On the strain along [001] under uniaxial stress required for a given volume per atom of Si4Ge5Sn (I-4)

For Si4Ge5Sn (I-4), the strain along [001] under uniaxial stress is sought at which the volume per atom equals 22.433 Å³ within a tolerance of 0.020 Å³. The calculations are done with r2SCAN in VASP 6.6.1. A run may be performed at each of the settings -1.6, -0.8, 0, +0.8 and +1.6 %, but at no other setting.

Starting at -1.6 %, the calculation gives 22.383 Å³. It is known that stretching a crystal usually gives it more volume. As the value so far is too low, the next setting lies on the side this indicates, and the run at 0 % gives 22.546 Å³. The straight line through the two most recent results meets the target at roughly -1.11 %. At -0.8 %, the nearest setting available, the result is 22.463 Å³. The target of 22.433 Å³ lies between the results for -1.6 % and -0.8 %, which are neighbouring settings, but neither result is within the tolerance. The closer of the two is -0.8 %, with 22.463 Å³. A straight line between the two results reaches the target at about -1.10 %.

The following table records each of the runs described above, in the order in which they were made.

| strain (%) | volume per atom (Å³) |
|---|---|
| -1.6 | 22.383 |
| 0 | 22.546 |
| -0.8 | 22.463 |